Goal: a formation energy of −2.48 eV/atom, to within 0.10 eV/atom. The candidates are 14 crystals of three elements. MACE-MPA-0+D3(BJ) calculations in MACE 0.3.16 are run for one at a time. For every candidate, the mean atomic mass is known in advance:

| candidate | mean atomic mass (u) |
|---|---|
| Ga4AsP3 (Amm2) | 55.84 |
| NaLaTe2 (R-3m) | 104.27 |
| Mg4Te3Se (P3m1) | 69.87 |
| Ga2AsN (Cm) | 57.09 |
| AlInO3 (P6_3/mmc) | 37.96 |
| Li3SbO4 (P-43m) | 25.82 |
| ZnCdTe2 (P6_3mc) | 108.25 |
| LaAlSe3 (R-3c) | 80.56 |
| GaAgSe2 (I-42d) | 83.88 |
| Hf3GeO8 (C2/m) | 61.34 |
| Ga3InO6 (R3) | 42.00 |
| GePTe3 (R-3) | 97.28 |
| ZrSnO4 (I4_1/amd) | 45.66 |
| ZrHfO4 (I-4m2) | 55.62 |

For crystals of three elements, earlier results help. When the mean atomic mass is higher, the formation energy is mostly higher as well. The choice follows this trend. The first candidate is GaAgSe2. Its formation energy comes out at −0.44 eV/atom. Too high. We move to a lower mean atomic mass and pick AlInO3 (37.96 u). The result is −2.50 eV/atom. That is close enough to −2.48 eV/atom. The search ends after two runs.